## Searching among crystals of space group R3m that contain carbon for a given bulk modulus

Which of the 13 crystals of space group R3m that contain carbon has a bulk modulus of 73 GPa, within 6 GPa? We calculate the bulk modulus of one candidate after another with GFN1-xTB in tblite 0.8.0.

Each candidate has already had its mean nearest-neighbour distance calculated, and these earlier results are summarised below.

\begin{tabular}{lr}
\hline
candidate & mean nearest-neighbour distance (Å) \\
\hline
HfTi3C3N & 2.118 \\
GeSnC8 & 1.642 \\
Si4PbC5 & 1.941 \\
HfSi4C5 & 1.952 \\
TiSi8SnC10 & 1.930 \\
Si4SnC5 & 1.934 \\
TaSi4C5 & 1.941 \\
Ge3C & 2.175 \\
Si5SnC4 & 1.924 \\
NbSi3Ge3C & 2.151 \\
Ge5Sn2C & 2.351 \\
Si6SnC & 2.198 \\
HfTi3CN3 & 2.088 \\
\hline
\end{tabular}

To decide which candidate to try, we rely on earlier results for crystals of space group R3m that contain carbon, in which those with a larger mean nearest-neighbour distance mostly have a lower bulk modulus.

Beginning with TaSi4C5, we find a bulk modulus of 184 GPa.

The result is too high, so we pick Ge3C, which has a larger mean nearest-neighbour distance of 2.175 Å. Its calculation gives 93 GPa.

A linear estimate based on the last two results gives a mean nearest-neighbour distance of about 2.226 Å, and Si6SnC, with 2.198 Å, is closest among the remaining candidates. Its result is 98 GPa.

This goes against the rule of thumb, since Si6SnC lands further from the target. Other things than the mean nearest-neighbour distance matter too, and the search carries on. Since the result is above the target, we turn to a crystal with a larger mean nearest-neighbour distance, namely Ge5Sn2C (2.351 Å). It gives 71 GPa.

This is the crystal we were looking for, so the search ends here after four runs.